Using r2SCAN in VASP 6.6.1, we looked for the biaxial strain in the (001) plane at which the density of K6ZnCdH10 (I-42m) comes to 2.217 g/cm³, allowing a deviation of 0.006 g/cm³. Calculations are available only at -2, -1, 0, +1 and +2 %, so the answer is limited to these settings.

A first calculation at -1 % yields 2.199 g/cm³.

Given that stretching a crystal usually lowers its density, a value that is too low points toward -2 %, and the run there gave 2.228 g/cm³. No setting meets the tolerance. The target of 2.217 g/cm³ lies between the results at the neighbouring settings -2 % and -1 %, but neither is close enough. The nearest is -2 %, with 2.228 g/cm³, and a straight line between the two results reaches the target at about -1.6 %.